The aim was to find the strain along [0001] under uniaxial stress at which the volume per atom of GePb2C (R3m) reached 26.16 Å³, within 0.01 Å³. This was done with PET-OMat-S calculations in UPET 0.3.1. The calculations were restricted to the settings -0.75, 0, +0.75 and +1.5 %, and no other values were accessible.

The first run, at 0 %, gave 26.12 Å³.

At this stage the result was too low. It is known that stretching a crystal usually gives it more volume, so the search moved to +0.75 %. There the value was 26.16 Å³. This met the target within the tolerance, which concluded the search.